Target mean nearest-neighbour distance of ZrSnS4 (single layer): search over biaxial strain in its plane

Which biaxial strain in its plane gives ZrSnS4 (single layer) a mean nearest-neighbour distance of 2.5319 Å, within 0.0007 Å? This is determined with LDA in GPAW. Runs are possible only at the following settings: -1, -0.5, 0, +0.5 and +1 %.

The search starts at 0 %, with a result of 2.5262 Å. The current value is too low. It is known that stretching a crystal usually moves its atoms apart. The next setting is therefore +0.5 %, giving 2.5298 Å. The last two runs, joined by a straight line, put the target at about +0.79 %. The run at +1 %, nearest available, gives 2.5335 Å. The search ends without a match. The results for +0.5 % and +1 %, which are neighbours, bracket 2.5319 Å, yet both fall outside the tolerance. The closest is +1 % at 2.5335 Å, and linear interpolation puts the target near +0.78 %.